**Identifying a crystal among crystals of space group C2 with a required band gap**

Among 8 crystals of space group C2, a crystal with a band gap of 1.135 eV, within 0.100 eV, is sought. The candidates are calculated individually with PBE in CP2K 2026.2. The geometries were not optimised in these runs but taken from relaxations performed with PBEsol. Each candidate is listed below together with its known mean atomic mass.

```
candidate      mean atomic mass (u)
TiNbSi3Ge                      49.6
Li4TaNb2BiO12                  39.8
NaLiIn4Ag2S8                   60.1
CrSiPb                         95.8
TaNb3Sb4                      118.3
HfTi2O6                        41.1
W3Si5Ge                        85.0
Si2GeSnO8                      31.3
```

Among crystals of space group C2, a higher mean atomic mass has in earlier results mostly gone together with a smaller band gap. The search makes use of this tendency. The first result, for HfTi2O6, is 3.812 eV. Since the value exceeds the target, the next candidate has a higher mean atomic mass. This is CrSiPb (95.8 u), which yields 0.000 eV. On a linear estimate from the last two results, a mean atomic mass of roughly 79.5 u is required. The nearest remaining candidate is W3Si5Ge, at 85.0 u, which yields 0.000 eV. The result is too low, so a crystal with a lower mean atomic mass is taken next: NaLiIn4Ag2S8, with a mean atomic mass of 60.1 u. It gives 1.199 eV. This crystal therefore meets the requirement, and the search concludes after four runs.